**Using pressure to adjust the density of Mg2SiO4 (spinel)**

Our task is to find the pressure that brings the density of Mg2SiO4 (spinel) to 3.71 g/cm³, within 0.01 g/cm³. Each trial is a calculation with PET-MAD-S 1.6, run in UPET. Only a fixed set of settings can be run: 0, 2.5, 5 and 7.5 GPa.

At 5 GPa, the starting point, the value comes out as 3.66 g/cm³. Here the result is too low. Since pressure raises the density, we can tell where to look rather than guess. The next run uses 7.5 GPa, and it yields 3.71 g/cm³. That value is near enough to the target, so we stop after two runs.